## Matching a prescribed longitudinal speed of sound within crystals that contain oxygen

Among 12 crystals that contain oxygen, one with a longitudinal speed of sound of 5.26 km/s within 0.20 km/s is sought. Candidates are calculated one after another using PBEsol in VASP 6.6.1.

Values of volume per atom for the candidates, obtained in earlier calculations, are collected in the table below.

```
candidate   structure  volume per atom (Å³)
InPO4          P3_121                14.041
Zn4SeO3         P-43m                14.028
MgPbO3            R3c                12.104
TiSnPb2O6        P4mm                13.172
LiOsO3            R3c                 9.737
Ca3SnO          Pm-3m                21.835
In3Cu5O4           C2                16.146
Hf2SiGeO8        P2/m                10.515
Sc2Sn2O7         C2/m                14.391
HfSiO4         I4_1/a                 9.591
Mg3ZnSi2O8      P-3m1                10.454
CdGeO3            R-3                11.409
```

For crystals that contain oxygen, previous results show a lower longitudinal speed of sound in most cases where the volume per atom is larger. This relation directs the search. The first candidate is In3Cu5O4, with a longitudinal speed of sound of 2.56 km/s. A result below the target calls for a crystal with a smaller volume per atom. The next candidate, Mg3ZnSi2O8 (10.454 Å³), gives 7.37 km/s. The last two results, taken on a straight line, point to a volume per atom of about 12.951 Å³. The closest remaining crystal, TiSnPb2O6 with 13.172 Å³, gives 4.78 km/s. Joining the two latest results by a straight line gives a volume per atom of roughly 12.668 Å³ for the target. Among those left, MgPbO3 (12.104 Å³) is nearest, and its result is 5.34 km/s. The result matches the target of 5.26 km/s within the tolerance, so this is the crystal that was looked for.